# Adjusting strain along [11-20] under uniaxial stress to reach a chosen uniaxial stress in SnS2 (P6_3mc)

The task was to determine at which strain along [11-20] under uniaxial stress SnS2 (P6_3mc) has a uniaxial stress of 2.271 GPa to within 0.200 GPa. I answered it with HSE06+D3 runs in VASP 6.6.1. Calculations can be carried out at -2, -1, +1 and +2 % and at no other setting.

I started at -1 % and obtained -1.263 GPa. The value so far is too low. Since more stretching needs more tensile stress, I moved to +2 %, which gave 2.249 GPa. The result lies within the tolerance of the target, so no further runs are needed.